This section determines the biaxial strain in the (111) plane at which Ta (bcc) attains a Fermi velocity of 5.67 ×10⁵ m/s, with a tolerance of 0.01 ×10⁵ m/s. All runs use LAK in VASP 6.6.1. The settings open to calculation are -0.5, 0, +0.5 and +1 %.

The first run, at 0 %, gives 5.78 ×10⁵ m/s.

The result lies above the target. A single run cannot reveal the trend, so the next run is at +1 %. The value there is 5.66 ×10⁵ m/s. This value is close enough to the target of 5.67 ×10⁵ m/s. No further run is needed.